For AlGaIn2O6 (P-6m2), the biaxial strain in the (0001) plane is sought at which the mean nearest-neighbour distance equals 1.9796 Å to within 0.0010 Å. Each run uses PBE in VASP 6.6.1. Calculations are available only at -4.5, -3, -1.5 and 0 %.

The search begins at 0 %, with a result of 1.9848 Å. So far the value is too high. The next setting, −1.5 %, is chosen on the side indicated by the fact that stretching a crystal usually moves its atoms apart, and it gives 1.9797 Å. With this result inside the tolerance, the search is complete after two runs.